We have 12 crystals of three elements and want the one whose maximum zone-centre phonon frequency without LO shift is 628 cm⁻¹, give or take 20 cm⁻¹. Each candidate is calculated separately with PET-OMat-S in UPET 0.3.1.

For each candidate, the bulk modulus is known from earlier work. The table lists them.

```
candidate   structure  bulk modulus (GPa)
TiTa2Co9       P4/mmm                 217
Zn3HgSe4        P-4m2                  52
AlCuPt           Imm2                 164
HfNb4N5          C2/m                 269
Ni3Ru2Si10     I4/mmm                 159
MnCoPd2          C2/m                 139
CoMoGe          P-62m                 204
MgAlAg2       Heusler                  78
Mn2PtIr          C2/m                 262
RuBC           P6_3mc                 305
Ni6PdPt        P4/mmm                 197
NbMo3N4          P2/m                 332
```

Earlier results for crystals of three elements show that those with a higher bulk modulus mostly have a higher maximum zone-centre phonon frequency without LO shift. That is a useful guide when choosing the next candidate.

First up is MnCoPd2, with a maximum zone-centre phonon frequency without LO shift of 229 cm⁻¹. The result is below the target, so I moved to a crystal with a higher bulk modulus, namely RuBC (305 GPa). That gives 820 cm⁻¹. A linear estimate from the last two results suggests a bulk modulus of about 251 GPa. Among those left, Mn2PtIr is closest with 262 GPa. Its result is 271 cm⁻¹. The linear estimate through the last two runs is a bulk modulus near 290 GPa. The best match left is HfNb4N5, with 269 GPa, giving 627 cm⁻¹. So this crystal is the one, found after four runs.